## Which of the crystals that contain rubidium has the wanted elastic constant C33

Which of 12 crystals that contain rubidium has an elastic constant C33 of 237 GPa, within 9 GPa? The elastic constant C33 is calculated with r2SCAN in the unnamed code, one candidate at a time. Each candidate's volume per atom is already known from earlier calculations, as listed below.

| candidate | volume per atom (Å³) |
|---|---|
| ThRb2F6 (P-62m) | 17.34 |
| RbSr2AsBr2 (P-6m2) | 35.55 |
| Rb3Cr2Cl9 (P6_3/mmc) | 27.14 |
| Rb2KTaNb2O9 (P3m1) | 13.32 |
| CsRbBr2 (P4/mmm) | 37.78 |
| Rb2PdC2 (P-3m1) | 26.46 |
| Rb3As5O9 (P31m) | 20.83 |
| Rb3Mo2Cl9 (P6_3/mmc) | 27.76 |
| Rb2KTa2NbO9 (P3m1) | 13.19 |
| Rb2TaNbO6 (P4/mmm) | 13.15 |
| RbMgBi (P4/nmm) | 36.00 |
| Rb3W2Cl9 (P6_3/mmc) | 27.54 |

Earlier results for crystals that contain rubidium suggest that a larger volume per atom usually comes with a lower elastic constant C33. The search uses this. First: RbMgBi. Result: 29 GPa. That is too low, so the next candidate has a smaller volume per atom: Rb3As5O9, at 20.83 Å³. It gives 27 GPa. The result of Rb3As5O9 is further from the target, not closer. So more than the volume per atom is at work. The search goes on. Since the value is too low, Rb2TaNbO6 is tried next for its smaller volume per atom of 13.15 Å³. It gives 416 GPa. By a straight line through the two latest results, the target lies near a volume per atom of 16.68 Å³. ThRb2F6, at 17.34 Å³, is nearest and gives 125 GPa. A straight line through the last two results puts the target at a volume per atom of about 15.73 Å³. Rb2KTaNb2O9 comes nearest among those left, at 13.32 Å³, and gives 231 GPa. That matches 237 GPa within the tolerance. The search stops after five runs.